A sequence of runs with MACE-MPA-0 in MACE 0.3.16 is carried out to identify the thickness of a film with (10-10) faces at which the surface energy of AlN (wurtzite) equals 1.910 J/m² within 0.005 J/m². The settings considered here are restricted to 5.4, 8.1, 10.8 and 13.5 Å.

A first calculation at 8.1 Å gives 2.000 J/m². Since the value is too high and the direction of change is not yet known, a second calculation is carried out at 10.8 Å, yielding 2.012 J/m².

The direction of the previous step was incorrect. At 5.4 Å, on the other side, 1.909 J/m² is obtained. The target is thus reached within the tolerance, and the search was completed after three runs.